We sought the pressure at which the density of Ru (hcp) reaches 12.42 g/cm³, within 0.01 g/cm³, using EAM calculations in LAMMPS 22 Jul 2025. Only the settings 0, 2, 4 and 8 GPa are accessible in the present set of runs.

At 0 GPa, the initial calculation yields 12.36 g/cm³. At this stage the result was too low. It is known that pressure raises the density, so 4 GPa was chosen next, giving 12.46 g/cm³. At 2 GPa, the setting closest to the linear estimate of 2.4 GPa, the result is 12.42 g/cm³. No further settings were tried, as this value falls within the tolerance. The search thus required three runs.